Here the question is which of 12 films with (001) faces reaches an electron affinity of 1.76 eV, within 0.10 eV. The candidates are calculated with PBEsol in CP2K 2026.2, one at a time. Before these calculations, the structures had been relaxed with another method, r2SCAN. The table below lists the band gap of each candidate, taken from earlier calculations.

```
candidate      crystal structure              film  band gap (eV)
BaCuO2(001)                 Cmcm             4.0 Å          0.545
HfMoN2O2(001)               C2/m            13.0 Å          1.230
SiGeO4(001)              P-42_1m            11.2 Å          0.975
AuO(001)                    C2/c             5.1 Å          0.204
BiPO4(001)                  Cmcm            10.8 Å          3.941
SiGe2(001)                  C2/c  12.9 Å, H-capped          0.783
CaMoO4(001)               I4_1/a             5.7 Å          3.592
ScNbO4(001)                 P2/c             5.1 Å          2.775
OsS2(001)                   Pa-3            11.2 Å          0.465
MgHf2O5(001)                Cmcm            15.5 Å          3.737
RuS2(001)                   Pa-3             8.4 Å          0.771
LuAgSe2(001)          P2_12_12_1            13.4 Å          1.304
```

Earlier results for films with (001) faces show that those with a larger band gap mostly have a smaller electron affinity, and this guides the choice of candidates. First we calculate RuS2(001) and obtain 4.33 eV. Too high. MgHf2O5(001), with a larger band gap of 3.737 eV, comes next. It yields 1.71 eV. That is close enough to 1.76 eV, and the search ends with this crystal.